I searched for the biaxial strain in the (001) plane that gives TaW3N4 (Amm2) a density of 15.58 g/cm³, accepting a deviation of 0.03 g/cm³. All runs used PET-OMAD-S with UPET. No settings other than -1, 0, +1 and +2 % can be used for the runs.

At −1 %, the calculation gives 16.15 g/cm³. Because stretching a crystal usually lowers its density, and the current value is too high, the appropriate next step is +1 %. The run there gives 15.79 g/cm³. Drawing a straight line through the two most recent points puts the target near +2.2 %, so the next run is at +2 %, the closest setting available, and it yields 15.59 g/cm³. With the result inside the tolerance, the search stops at this point.